# Finding the pressure that gives Ni3AgSn2Sb (Cm) a wanted lattice parameter c

Here we search for the pressure that gives Ni3AgSn2Sb (Cm) a lattice parameter c of 5.03 Å, within 0.01 Å, using SevenNet-l3i5 in SevenNet. The choice is limited to 0, 4, 8, 12 and 16 GPa, the only settings at which runs can be made.

The search begins at 8 GPa, which gives 5.00 Å.

The current value is too low. Since pressure usually shortens the lattice parameters, we choose 0 GPa, and the result is 5.06 Å.

A straight line through the last two runs reaches the target at about 4.0 GPa. The nearest available setting is 4 GPa, which gives 5.03 Å.

That is close enough to 5.03 Å, so we stop.